Here there are 11 crystals that contain tin, and the goal is the one whose density of states near the Fermi level comes to 0.46 states/eV per atom, within 0.01 states/eV per atom. Each candidate is calculated separately with AM05, using SIESTA 5.4.2. The starting point is a set of structures relaxed with PBE, a different method from the one behind these results. Here is the mean atomic mass for each candidate, known before we start:

<table>
<tr><th>candidate</th><th>mean atomic mass (u)</th></tr>
<tr><td>Ni3Au2Sn2 (C2/m)</td><td>115</td></tr>
<tr><td>YPt2Sn2 (I4/mmm)</td><td>143</td></tr>
<tr><td>InSn (C2/m)</td><td>117</td></tr>
<tr><td>GeSn3C2 (P3m1)</td><td>75</td></tr>
<tr><td>LaTiRuSnO6 (F-43m)</td><td>50</td></tr>
<tr><td>Mo6SnAs (Pm-3)</td><td>96</td></tr>
<tr><td>Ge2Sn (P-3m1)</td><td>88</td></tr>
<tr><td>CdCuSn2O6 (R3)</td><td>51</td></tr>
<tr><td>La4InSi4Sn (P4/m)</td><td>90</td></tr>
<tr><td>Y2AlGe2Sn (C2/m)</td><td>78</td></tr>
<tr><td>La4InSnPb4 (P4/m)</td><td>162</td></tr>
</table>

Earlier results for crystals that contain tin show that a higher mean atomic mass mostly goes with a higher density of states near the Fermi level, and we use that to pick the next candidate.

First up is Ge2Sn, which gives 0.15 states/eV per atom. Since that is too low, YPt2Sn2, with a higher mean atomic mass of 143 u, is next. Result: 0.52 states/eV per atom. The result is too high, so a crystal with a lower mean atomic mass comes next: InSn, with a mean atomic mass of 117 u. It gives 0.46 states/eV per atom. That settles it: this crystal is the one we were looking for.